The mean nearest-neighbour distance of Sr2HfNbO6 (P4/mmm) should come to 2.1769 Å, within 0.0020 Å. I searched for the pressure that does this, using PBEsol in the unnamed code. We can only run it at 0, 3, 6 and 9 GPa.

The first run, at 0 GPa, gave 2.1881 Å. The value so far is too high. We know that pressure usually brings the atoms closer together. So I tried 3 GPa next. It gives 2.1768 Å. This lies within the tolerance of the target. The search took two runs.